A target formation energy sought across crystals of space group I4/mmm

The aim is to identify, among 14 crystals of space group I4/mmm, a crystal whose formation energy is -0.7366 eV/atom to within 0.1000 eV/atom. Candidates are calculated one after another with r2SCAN using the unnamed code.

For every candidate, the mean atomic mass is available in advance, as shown here.

```
candidate,mean atomic mass (u)
Sc2CuO4,31.06
InAu2,169.59
Hf2Mo,150.98
Nb2Mo,93.92
ZrNi2Si2,52.96
Nd2CuO4,59.43
Lu2CuO4,68.21
Y2CuO4,43.62
Al4CoNiRu2,53.46
AlCuPt2,120.17
V2Mo,65.94
Ti2Mo,63.89
Au2Pd,166.79
Au2Sn,170.88
```

Earlier results for crystals of space group I4/mmm show that those with a higher mean atomic mass mostly have a higher formation energy. This guides the choice of the next candidate.

Calculated first, Hf2Mo has a formation energy of 0.0045 eV/atom. The value is above the target. Next comes a crystal with a lower mean atomic mass: AlCuPt2, at 120.17 u. Its result is -0.7596 eV/atom. This value lies within the tolerance, which identifies the crystal sought. The search stops after two runs.